Target: a transverse strain of 0.415 % for YInN2 (P4/mmm), within 0.050 %. The strain along [110] under uniaxial stress is varied in PET-MAD-S 1.6 runs with UPET. Runs are possible only at -2, -1, +1 and +2 %.

The first run, at +2 %, gives -0.468 %. Because a crystal that is stretched in one direction usually shrinks across it, a value that is too low points to -1 % as the next setting. It gives 0.248 %. The linear estimate from the last two runs is about -1.7 %, so the next run is at -2 %, the nearest setting: 0.513 %. No setting meets the target 0.415 %. The neighbouring settings -2 % and -1 % bracket it without either result falling within tolerance, and -2 % comes closest with 0.513 %. Linear interpolation between them puts the target near -1.6 %.